Task: find the biaxial strain in the (001) plane at which Mg5ZnO6 (C2/m) has a volume per atom of 8.91 Å³ (tolerance 0.02 Å³). Method: PET-MAD-S 1.6, in UPET 0.3.1. Restriction: the setting is limited to -3, -2, -1 and 0 %.

The first run is at 0 % and gives 9.34 Å³. Result so far: too high. Known relation: stretching a crystal usually gives it more volume. Next setting accordingly: -1 %. Value: 9.20 Å³. By a straight line through the last two points, the target lies at about -3.1 %. Next run at -3 %, the nearest possible setting, gives 8.92 Å³. This is within the tolerance, and the search ends.